How the mean nearest-neighbour distance of Si3SnC4 (P3m1) depends on biaxial strain in the (0001) plane: status of the search

For Si3SnC4 (P3m1), I want to know at which biaxial strain in the (0001) plane the mean nearest-neighbour distance equals 1.916 Å to within 0.001 Å. I run VASP with PBEsol at a series of settings to find out. I have set up calculations at 0, +1, +2 and +3 % only. Settings between these values are not possible.

My first calculation was at 0 %. The result is 1.907 Å. The value so far was too low. Since stretching a crystal usually moves its atoms apart, I moved to +2 %, on the side this points to, and obtained 1.916 Å. That result, 1.916 Å at +2 %, is close enough to 1.916 Å, and the search ends here after two runs.